# Searching crystals of space group Pmmm that contain tellurium for a target formation energy

Which of 9 crystals of space group Pmmm that contain tellurium has a formation energy of 0.325 eV/atom, within 0.030 eV/atom? The formation energy is calculated for one candidate at a time. The calculations use PBE in GPAW.

For each candidate, the volume per atom has already been calculated. The values are collected below.

| candidate | volume per atom (Å³) |
|---|---|
| Pb4TeSe2S | 30.521 |
| Cd2Sn2TeS3 | 24.651 |
| Ge2Sn2TeS3 | 24.375 |
| Sn2Pb2TeSe2S | 29.387 |
| Cu3GeTe | 19.657 |
| Sn2Pb2TeS3 | 28.135 |
| Cu3TeC | 15.678 |
| Sn4TeSe2S | 28.129 |
| Hg2Sn2TeS3 | 25.040 |

For crystals of space group Pmmm that contain tellurium, earlier results link two properties. When the volume per atom is larger, the formation energy is mostly lower. The search follows this trend.

The first candidate is Sn2Pb2TeS3. Its formation energy comes out at -0.389 eV/atom.

The value is too low. The next crystal, Cu3GeTe, has a smaller volume per atom: 19.657 Å³. It gives 0.329 eV/atom.

That is close enough to 0.325 eV/atom. So this crystal is the answer. It took two runs.